## Matching a set formation energy within crystals that contain aluminium

Among 11 crystals that contain aluminium, the search looks for a formation energy of -1.1798 eV/atom, within 0.0900 eV/atom. Each candidate receives its own calculation with SevenNet-l3i5+D3(BJ) in SevenNet. The table below lists the volume per atom for each candidate, taken from earlier calculations.

```json
[
  {"candidate": "Zn2AlGa3O8", "structure": "R-3m", "volume per atom (Å³)": 10.339},
  {"candidate": "Al5Ga2InSb4As4", "structure": "P1", "volume per atom (Å³)": 26.858},
  {"candidate": "Mg2Al2Se5", "structure": "P-3m1", "volume per atom (Å³)": 22.942},
  {"candidate": "YAl2InO6", "structure": "Imm2", "volume per atom (Å³)": 10.162},
  {"candidate": "NaAlS2", "structure": "I4_1/amd", "volume per atom (Å³)": 17.557},
  {"candidate": "Al2CO", "structure": "F-43m", "volume per atom (Å³)": 11.428},
  {"candidate": "YSc2AlO6", "structure": "P-6m2", "volume per atom (Å³)": 12.361},
  {"candidate": "YAl4N5", "structure": "Immm", "volume per atom (Å³)": 9.594},
  {"candidate": "Al4As3P", "structure": "P3m1", "volume per atom (Å³)": 22.025},
  {"candidate": "Y3AlN4", "structure": "R-3m", "volume per atom (Å³)": 12.946},
  {"candidate": "ScAl3N4", "structure": "P3m1", "volume per atom (Å³)": 11.369}
]
```

Among crystals that contain aluminium, a larger volume per atom mostly goes with a higher formation energy, according to earlier results. The search uses this to choose candidates.

Zn2AlGa3O8 comes first and gives -2.0511 eV/atom.

Since the value lies below the target, the search picks Y3AlN4, whose volume per atom of 12.946 Å³ is larger. It gives -1.5878 eV/atom.

That is too low, so the next candidate has a larger volume per atom: NaAlS2, with a volume per atom of 17.557 Å³. It gives -1.2032 eV/atom.

This matches the target of -1.1798 eV/atom, and the search ends after three runs.